Setting the density of states near the Fermi level of HfV2SiC2 (P3m1) by varying the biaxial strain in the (0001) plane

We search for the biaxial strain in the (0001) plane that sets the density of states near the Fermi level of HfV2SiC2 (P3m1) to 0.645 states/eV per atom within 0.010 states/eV per atom. Each run uses PBE in GPAW. Calculations are available only at -3.6, -2.4, -1.2 and 0 %.

The first run, at 0 %, gives 0.611 states/eV per atom. The first run used a setting at one end of the range and gave a value that is too low. Only settings on one side remain. The next run therefore uses -2.4 %, which gives 0.723 states/eV per atom.

A linear estimate places the target near -0.7 %. The closest available setting is -1.2 %. The run gives 0.674 states/eV per atom. Settings -1.2 % and 0 % are adjacent, and their results enclose the target of 0.645 states/eV per atom. Neither is within the tolerance. The search therefore ends without a match. The nearest result is 0.674 states/eV per atom, obtained with -1.2 %. Interpolation suggests about -0.6 %.